## A search of crystals that contain magnesium for a given band gap

We look for a band gap of 1.987 eV, within 0.100 eV, among 11 crystals that contain magnesium. Each candidate gets its own PBE calculation in VASP. Below are the candidates with their mean nearest-neighbour distance, taken from earlier calculations.

<table>
<tr><th>candidate</th><th>mean nearest-neighbour distance (Å)</th></tr>
<tr><td>MgZrTlAg (F-43m)</td><td>3.02</td></tr>
<tr><td>MgSeO4 (Cmcm)</td><td>1.73</td></tr>
<tr><td>MgB2C2 (P-3m1)</td><td>1.79</td></tr>
<tr><td>Mg4PdO6 (R-3c)</td><td>2.02</td></tr>
<tr><td>Mg4TeSe3 (R3m)</td><td>2.62</td></tr>
<tr><td>MgW2 (cubic Laves)</td><td>2.84</td></tr>
<tr><td>MgCu5O6 (Cm)</td><td>1.96</td></tr>
<tr><td>Mg4TeSe2S (I-42m)</td><td>2.55</td></tr>
<tr><td>MgScTlAg (F-43m)</td><td>3.02</td></tr>
<tr><td>Mg3AsP (Cmme)</td><td>2.62</td></tr>
<tr><td>Mg7Hf (Fm-3m)</td><td>3.17</td></tr>
</table>

Earlier work on crystals that contain magnesium links mean nearest-neighbour distance to band gap. A larger mean nearest-neighbour distance mostly comes with a smaller band gap. The choice of candidates follows this.

First comes MgCu5O6. The calculated band gap is 0.000 eV. The result is below the target, so we pick a crystal with a smaller mean nearest-neighbour distance. This is MgSeO4, with 1.73 Å. It yields 2.876 eV. By a linear estimate, the target corresponds to a mean nearest-neighbour distance of about 1.80 Å. Among those left, MgB2C2 (1.79 Å) is closest. The calculation gives 1.987 eV. This crystal meets the target. No further candidates are needed.